Finding the biaxial strain in the (001) plane that gives SnPbO3 (I4/mcm) a desired in-plane stress

The question addressed here is at which biaxial strain in the (001) plane the in-plane stress of SnPbO3 (I4/mcm) reaches -2.1 GPa, within 0.4 GPa, and it is answered by rMS-RPBEl calculations in VASP. Calculations are available only at -1.5, -0.75, +0.75 and +1.5 %, so the answer can be given only in terms of these settings.

A first calculation at +1.5 % gives a value of 3.5 GPa. The value obtained so far is too high, and since more stretching needs more tensile stress, the next run was placed at +0.75 %, which gave 1.8 GPa.

From a straight line through the last two results, the target should be reached at about -0.97 %, and the run at the nearest available setting, -0.75 %, yields -1.9 GPa. The result is thus within the tolerance, which concludes the search after three runs.

The runs described above are collected in the table below, in the order in which they were carried out.

| strain (%) | in-plane stress (GPa) |
|---|---|
| 1.5 | 3.5 |
| 0.75 | 1.8 |
| -0.75 | -1.9 |